**Strain normal to the plane of Ag2Se (I4/mmm) as a function of biaxial strain in the (001) plane**

This search varies the biaxial strain in the (001) plane for Ag2Se (I4/mmm). The target is a strain normal to the plane of -1.79 %, give or take 0.20 %. The calculations use PBE in VASP. The runs are limited to -1, -0.5, +0.5 and +1 %.

At +0.5 %, the first run yields -0.98 %. So far the result is too high. Since a crystal that is stretched in a plane usually gets thinner across it, the next run uses +1 %. The result is -1.87 %. The result lies within the tolerance. No further runs are needed.